Calculations with PBE+D3(BJ) in VASP 6.6.1 are used to find the biaxial strain in the (001) plane at which Ru2BrCl5 (Amm2) has an in-plane stress of 1.726 GPa, within 0.200 GPa. Calculations can be performed at -3, -1.5, +1.5 and +3 % only.

A first calculation at +1.5 % gives 1.014 GPa. +3 % is chosen next because the value is too low and more stretching needs more tensile stress. The calculation returns 1.815 GPa.

This is within the tolerance of the target, and the search ends after two runs. An interpolation between the runs puts the exact target of 1.726 GPa near +2.83 %.